### Finding the pressure that gives Cs2LiLaCl6 (Fm-3m) its target minimum direct gap

We want the pressure at which the minimum direct gap of Cs2LiLaCl6 (Fm-3m) comes to 5.39 eV, give or take 0.02 eV. Calculations with rSCAN in GPAW should tell us. We did not relax the structures in this step. That had already been done with PBE. For this study, runs are limited to 0, 1, 2, 3 and 4 GPa, with nothing in between.

Starting point: 2 GPa, which gives 5.31 eV. This falls short of the target, but from one run the direction is unclear. A run at 1 GPa gives 5.24 eV.

From the last two runs, a linear estimate lands at about 3.1 GPa. The closest setting we can use is 3 GPa. Result: 5.39 eV. That result is within the tolerance, which wraps up the search after three runs.